# Searching crystals that contain sulfur for a given band gap

Among 11 crystals that contain sulfur, the search looks for one with a band gap of 1.474 eV (within 0.100 eV). Each candidate is calculated separately with LDA in ABINIT. The calculations use structures that had first been relaxed with PBEsol. For every candidate, the mean atomic mass is already known. It is given in the following table.

| candidate | structure | mean atomic mass (u) |
|---|---|---|
| Mg2SeS | P3m1 | 39.9 |
| Cd2SeS | P3m1 | 84.0 |
| MgZnSeS | P3m1 | 50.2 |
| Zn4Se3S | P-4m2 | 66.3 |
| NaAlAgBS4 | I-4 | 37.1 |
| YAlS3 | R-3c | 42.4 |
| Li2S | antifluorite | 15.3 |
| Ba4S3O | Pm-3m | 82.7 |
| Hg2SeS | P3m1 | 128.1 |
| CaYPS | P4/mmm | 48.0 |
| W2MoS6O3 | Cmmm | 58.7 |

Within crystals that contain sulfur, previous results show an opposite trend between the two properties: as the mean atomic mass increases, the band gap mostly decreases. The next candidate is chosen with this in mind.

The first candidate is W2MoS6O3, and its band gap comes out as 0.000 eV. To bring the result up, the search picks a crystal with a lower mean atomic mass: Li2S (15.3 u). It gives 3.171 eV. To bring the result down, the search picks a crystal with a higher mean atomic mass: MgZnSeS (50.2 u). It gives 1.512 eV. With this result the search is complete. It took three runs in total.